Using PBEsol in VASP, we calculate the density of 11 crystals that contain iron one at a time until we find one at 11.995 g/cm³, within 0.300 g/cm³.

The following table lists the mean atomic mass of each candidate, known before the search.

```
candidate                  mean atomic mass (u)
LaFeS3 (cubic perovskite)                    58
Fe9NiPdPt (Pm)                               72
LiFeSe2 (I4_1/amd)                           55
FeNi2Pd2Pt (C2)                              97
Fe3Ni (R-3m)                                 57
TlFe2 (Cmmm)                                105
Sc2Fe (I4/mcm)                               49
Fe2Ni2Pd3Pt (Amm2)                           93
FeCo2Ni4Au (Pmm2)                            76
Fe7Ni2W (Amm2)                               69
FeCoB (Ima2)                                 42
```

We let earlier results guide the search. For crystals that contain iron, those with a higher mean atomic mass have mostly shown a higher density. A first run for Fe7Ni2W yields 10.188 g/cm³. That is too low, so the next candidate should have a higher mean atomic mass. We chose FeCo2Ni4Au, whose mean atomic mass is 76 u, and it gives 11.094 g/cm³. Too low. We therefore moved to a higher mean atomic mass and took Fe2Ni2Pd3Pt, with 93 u. It yields 11.865 g/cm³. That matches the target of 11.995 g/cm³ within the tolerance, and the search ends after three runs.